This memo reports a search for the pressure at which K2Zn3TeN2 (P6/mmm) has a volume per atom of 23.7 Å³, to within 0.1 Å³. All runs use LDA in Quantum ESPRESSO. Runs are available only at 0, 0.5, 1 and 1.5 GPa.

First, at 1 GPa: 23.0 Å³.

The value so far is too low. Since pressure lowers the volume per atom, the next run moves to 0 GPa, which gives 23.7 Å³. That is within tolerance of the target, so the search stops here.